## Adjustment of biaxial strain in the (001) plane to reach a prescribed density for GaInP2 (P-4m2)

At which biaxial strain in the (001) plane does the density of GaInP2 (P-4m2) come to 4.40 g/cm³, within 0.01 g/cm³? This is answered by PBE calculations carried out in ABINIT 10.8.3. The settings available for runs are limited to -1.5, 0, +1.5 and +3 %.

A first run is made at 0 %, giving 4.33 g/cm³. It is known that stretching a crystal usually lowers its density. With the current value too low, -1.5 % was therefore chosen next, and 4.40 g/cm³ was obtained. This is within the tolerance, and the search ends.